This entry determines the strain along [001] under uniaxial stress at which VTlF8 (Amm2) attains a volume per atom of 13.68 Å³, within a tolerance of 0.01 Å³. The calculations use HSE06 and were run in VASP. It should be understood that results can be obtained solely at -1, 0, +1 and +2 %.

The first run, at +2 %, gives 13.71 Å³. At this stage the result is too high. It is known that stretching a crystal usually gives it more volume, and the search therefore moves to +1 %, where the value is 13.68 Å³. It agrees with the target of 13.68 Å³ within the tolerance, which concludes the search.